Strain along [010] under uniaxial stress as a means of setting the volume per atom of TiTa4NbC6 (Cm)

The following runs, performed with PET-OMAD-S in UPET, seek the strain along [010] under uniaxial stress that brings the volume per atom of TiTa4NbC6 (Cm) to 10.58 Å³, with a tolerance of 0.01 Å³. Calculations are available only at the following settings: -4.5, -3, -1.5 and 0 %.

The search begins at 0 %, where the result is 10.79 Å³. So far the result is too high. It is known that stretching a crystal usually gives it more volume. The search therefore moves to −3 %, which yields 10.65 Å³. From the last two runs, a linear estimate puts the target at about −4.5 %. Of the settings available, −4.5 % lies closest, and there the result is 10.58 Å³. The result is within the tolerance, so no further run is needed. In total, three runs were made.